Calculations with revPBE in the unnamed plane-wave code are made one candidate at a time to find which of 9 crystals of two elements has a density of 6.282 g/cm³, within 0.200 g/cm³.

Known values of mean atomic mass for all candidates are given below.

| candidate | mean atomic mass (u) |
|---|---|
| ZrB2 (P6/mmm) | 37.61 |
| InSb (rock salt) | 118.29 |
| MgS (zinc blende) | 28.18 |
| K2S (antifluorite) | 36.75 |
| CuO (Cccm) | 39.77 |
| InAs (rock salt) | 94.87 |
| SnS (rock salt) | 75.38 |
| InP (rock salt) | 72.90 |
| NiO (rock salt) | 37.35 |

As a guide, earlier data on crystals of two elements show that the density is mostly higher for those whose mean atomic mass is higher.

The calculation for InSb, chosen first, gives a density of 6.563 g/cm³.

The result is too high. The next candidate, InAs, has a lower mean atomic mass (94.87 u) and gives 6.478 g/cm³.

This matches the target within the tolerance, so this crystal is the one sought.